We look for the pressure that brings the band gap of CdTiO3 (R-3) to 3.47 eV (tolerance 0.01 eV), calculating with r2SCAN in GPAW 26.7.0. Calculations can be done at 0, 2, 4, 6 and 8 GPa and at no other setting.

Run one is at 6 GPa and yields 3.55 eV. The value is above the target. To see which way the setting acts, we try 2 GPa and get 3.50 eV. Going by a straight line through the last two results, the target should be near −0.4 GPa. At 0 GPa, the nearest setting, we get 3.47 eV. This meets the target, and we stop.